Which of 14 point defects in crystals that contain titanium has a defect formation energy of 3.48 eV, within 0.30 eV? To find out, I calculated the defect formation energy of the candidates one at a time with PBEsol in VASP.

The following table gives the maximum shift of a host atom of the candidates, taken from earlier calculations.

```
candidate,crystal structure,defect,max. shift of a host atom (Å)
TiNbW2Si4,Pmm2,"W vacancy (next to 6 Si, 4 Ti and 2 W), cell of 31 atoms",0.112
TiNbH4,R-3m,"Nb-on-Ti antisite, cell of 24 atoms",0.039
TiVBe4,F-43m,"Ti vacancy, cell of 23 atoms",0.161
Ti2AlCu,Pmmm,"Cu vacancy, cell of 31 atoms",0.121
SrTiCuH6,F-43m,"Cu vacancy, cell of 35 atoms",0.150
ZrTiNO,R3m,"Ti-on-Zr antisite, cell of 28 atoms",0.094
HfTi4N5,C2/m,"Ti vacancy (site 2 of 2), cell of 29 atoms",0.116
Ti2TaNbSi4,Pmmm,"Nb-on-Si antisite (site 2 of 2), cell of 32 atoms",0.146
Ti4AlGeC2,P-6m2,"Al vacancy, cell of 31 atoms",0.024
ZrTiN2,R-3m,"Ti-on-Zr antisite, cell of 28 atoms",0.053
HfTiV2O8,Cmm2,"V vacancy (site 1 of 2), cell of 23 atoms",0.308
TiIrO4,P-42_1m,"Ti vacancy, cell of 23 atoms",0.248
Ti2Al9W,P4/mmm,"Al vacancy (site 1 of 4), cell of 23 atoms",0.059
Hf2TiCN2,P-3m1,"N-on-C antisite, cell of 24 atoms",0.015
```

The search was guided by a trend seen in earlier results for point defects in crystals that contain titanium, namely that a larger maximum shift of a host atom mostly comes with a higher defect formation energy.

The first candidate was the Ti vacancy in TiIrO4, for which the defect formation energy came out as 10.00 eV.

Since this exceeds the target, I turned to a crystal with a smaller maximum shift of a host atom, namely the Al vacancy in Ti2Al9W (0.059 Å), and obtained 1.01 eV.

On a straight line through the two latest results, the target corresponds to a maximum shift of a host atom of about 0.111 Å. Among the remaining crystals, the W vacancy in TiNbW2Si4 is closest at 0.112 Å. It gave 1.64 eV.

As the value was too low, I moved to the Ti vacancy in TiVBe4, whose maximum shift of a host atom of 0.161 Å is larger. It gave 3.44 eV.

This is the crystal sought. The search took four runs in total.